Which of 11 films that contain tellurium has a surface energy of 0.12 J/m², within 0.01 J/m²? The surface energy is calculated with PBE in GPAW, one candidate at a time.

For each candidate, the mean nearest-neighbour distance from earlier calculations is as follows.

| candidate | crystal structure | film | mean nearest-neighbour distance (Å) |
|---|---|---|---|
| PtTe(11-20) | R-3m | 5.9 Å | 2.62 |
| Sn3TeSe2(100) | Immm | 4.4 Å | 2.82 |
| ZnCd2TeSe2(11-20) | P3m1 | 6.6 Å | 2.56 |
| In2TeS(100) | Pmn2_1 | 8.5 Å | 2.58 |
| AuGe2SbTe5(11-20) | P3m1 | 6.3 Å | 2.73 |
| MnTe(11-20) | NiAs type | 4.2 Å | 2.76 |
| HgCdTe2(11-20) | R3m | 7.1 Å | 2.81 |
| KInTe2(101) | I4/mcm | 11.3 Å | 2.98 |
| InCuTe2(010) | C2/m | 6.2 Å | 2.73 |
| GaCuTeSe(010) | Cc | 8.3 Å | 2.45 |
| ZnCd4Te5(100) | Imm2 | 6.9 Å | 2.74 |

For films that contain tellurium, earlier results link a larger mean nearest-neighbour distance mostly to a lower surface energy. The search uses this to choose candidates. For PtTe(11-20), the first candidate, the surface energy is 0.88 J/m². Since the value is too high, the search moves to a larger mean nearest-neighbour distance: Sn3TeSe2(100) (2.82 Å), giving 0.12 J/m². This crystal meets the target 0.12 J/m² within the tolerance and ends the search after two runs.